The question is this. At which biaxial strain in the (0001) plane does the density of Zr2HfNb2O10 (R-3m) reach 7.217 g/cm³, within 0.010 g/cm³? We answer it with calculations using SevenNet-0 in SevenNet. Runs can only be made at -2, -1, 0, +1 and +2 %.

Our first run is at 0 %. It yields 7.137 g/cm³. Here the result is too low. Since stretching a crystal usually lowers its density, we can tell where to look rather than guess. The next run uses −1 %, and it yields 7.191 g/cm³.

The direction was right and the step too short. A run further on, at −2 %, gives 7.241 g/cm³. No setting gives a result within the tolerance. The target, 7.217 g/cm³, lies between the results for the neighbours −2 % and −1 %. The closer of these is −2 %, at 7.241 g/cm³. If we interpolate linearly, the target would be reached at about −1.5 %.